This example asks at which strain along [11-20] under uniaxial stress the volume per atom of Sc3AlN4 (R-3m) equals 10.686 Å³, to within 0.006 Å³. We answer it by calculations in UPET 0.3.1 with PET-OMat-S. Calculations are available only at the following settings: -1.5, -1, -0.5 and 0 %.

A first run at 0 % yields 10.761 Å³. The value so far is too high. Since stretching a crystal usually gives it more volume, the next setting should lie on the side this indicates, so we try -1 %. It gives 10.701 Å³.

The direction was right, but the step was too small. A run further on, at -1.5 %, gives 10.672 Å³. Since -1.5 % and -1 % are adjacent settings and their results bracket 10.686 Å³ without either being close enough, no setting satisfies the target. The best we can do is -1.5 %, which gives 10.672 Å³. A straight line through the two results crosses the target near -1.26 %.

All the runs discussed so far appear in the table below, listed in the order they were done.

\begin{tabular}{lr}
\hline
strain (\%) & volume per atom (Å³) \\
\hline
0 & 10.761 \\
-1 & 10.701 \\
-1.5 & 10.672 \\
\hline
\end{tabular}